**Finding the pressure that gives Ti2SnPbO6 (P4/mmm) a chosen change in volume per atom**

At which pressure does the change in volume per atom of Ti2SnPbO6 (P4/mmm) reach -1.61 %, to within 0.10 %? Calculations with PBE in VASP 6.6.1 are used to find out. A run may be requested at 1.5, 3, 4.5 and 6 GPa, but not at any other setting.

We begin at 1.5 GPa, which gives -0.85 %. With the first setting already at the limit of the range and its result too high, every remaining candidate lies on one side. Next in line is 3 GPa, with a result of -1.66 %. Since this is close enough to -1.61 %, the search ends at this point. Between the runs, the value should equal -1.61 % exactly at about 2.91 GPa, by interpolation.